Goal of this workflow: among 10 crystals that contain gallium, find one whose band gap is within 0.10 eV of 4.53 eV. The candidates are calculated one at a time in VASP at the G0W0@r2SCAN level. The geometries going into these calculations come from a prior relaxation with HSE06. To guide the choice, here is the known mean atomic mass of each candidate.

| candidate | structure | mean atomic mass (u) |
|---|---|---|
| Ga2CdSiAs4 | I-42m | 72.45 |
| GaAlAs2 | P3m1 | 61.64 |
| Sc3Ga3WO12 | R3 | 37.89 |
| Ga4SbAs3 | P6_3mc | 78.18 |
| GaInAsP | P222_1 | 72.61 |
| Ga4SbAs3 | Pm | 78.18 |
| MgGa2SiAs4 | I-4 | 61.44 |
| AlGa4InN6 | Cmmm | 42.06 |
| GaCuS2 | I-42d | 49.35 |
| Ga2O3 | Pbcn | 37.49 |

Among crystals that contain gallium, a higher mean atomic mass has mostly gone with a smaller band gap in earlier results, and the search uses this to choose candidates.

1. To begin, we calculate Ga4SbAs3 (Pm) and obtain 0.62 eV.
2. We need to go up, so we try Ga2O3, whose mean atomic mass of 37.49 u is lower. The calculation gives 4.58 eV.

Since the value is within the tolerance, this is the crystal the search was meant to find.